**Solution: choosing the strain along [11-20] under uniaxial stress that gives Sc2AsTe (R-3m) its wanted Fermi velocity**

For Sc2AsTe (R-3m), find the strain along [11-20] under uniaxial stress at which the Fermi velocity comes to 4.439 ×10⁵ m/s within 0.010 ×10⁵ m/s. Each run is a calculation with r2SCAN+SOC in the unnamed code. The crystal structures were relaxed beforehand with another method, r2SCAN. At settings other than 0, +1, +2 and +3 %, no runs are possible.

Starting at 0 %, the result is 4.658 ×10⁵ m/s.

Result of the first run: too high, at an extreme setting. That leaves the settings on one side only. Next: +1 %, which gives 4.596 ×10⁵ m/s.

A straight line through the last two runs reaches the target at about +3.5 %. The nearest available setting is +3 %, which gives 4.445 ×10⁵ m/s.

That result is close enough to the target of 4.439 ×10⁵ m/s, and the search stops after three runs.